We search 11 crystals of space group R3 that contain nitrogen for a minimum direct gap of 5.439 eV, within 0.100 eV, calculating one candidate after another with PBEsol as implemented in GPAW. For guidance, the table below gives the known mean atomic mass of every candidate.

```
candidate    mean atomic mass (u)
Hf3Si3N8                     52.3
AlGa5N6                      38.3
Zr3Si3N8                     33.6
Al5InN6                      27.8
AlIn2N3                      49.8
Ge3Sn3N8                     49.0
ScAl5N6                      22.0
Mg2Ge2N3Cl3                  34.2
Al5BN6                       19.1
Sc2AlN3                      26.5
AlB5N6                       13.8
```

Among crystals of space group R3 that contain nitrogen, earlier results indicate that the mean atomic mass and the minimum direct gap tend to move in opposite directions. This is used to guide the choice. Starting with Sc2AlN3, the calculation gives 2.064 eV. The last result is too low, which points to a crystal with a lower mean atomic mass. For AlB5N6, with 13.8 u, we get 5.421 eV. This crystal fits the target of 5.439 eV, which ends the search.